### Biaxial strain in the (100) plane required for a given mean nearest-neighbour distance of Ta2NbPN2 (Pm)

Calculations with r2SCAN in VASP 6.6.1 determine which biaxial strain in the (100) plane brings the mean nearest-neighbour distance of Ta2NbPN2 (Pm) to 2.139 Å, within 0.001 Å. The settings at which a run can be performed are -3, -2, -1 and 0 %, and no intermediate values are available.

At -1 %, the first calculation yields 2.143 Å. So far the result is too high. It is known that stretching a crystal usually moves its atoms apart. The next setting is therefore -3 %, and it yields 2.135 Å.

Fitting a straight line to the last two results puts the target near -2.0 %. The run is made at -2 %, the nearest available setting, and gives 2.139 Å. With this result inside the tolerance of the target, the search is complete.